### Searching over the share of Ni replaced by Co for a target formation energy in FeNi6Pt (Fm-3m)

Our question concerns FeNi6Pt (Fm-3m): for which share of Ni replaced by Co is its formation energy equal to −0.0085 eV/atom, within a tolerance of 0.0030 eV/atom? We answer it by calculation, using VASP 6.6.1 with PBEsol. It should be kept in mind that runs are possible at 0, 16.7, 50, 83.3 and 100 % and at no other settings.

A first calculation is made at 50 %. The result is −0.0303 eV/atom.

This is too low. Since a single run does not tell us in which direction to go, we make a second run at 0 %, which gives −0.0607 eV/atom.

The last two runs define a straight line, which crosses the target at approximately 86 %. At the nearest available setting, 83.3 %, we obtain −0.0103 eV/atom.

The value agrees with the target of −0.0085 eV/atom within the tolerance, which concludes the search after three runs.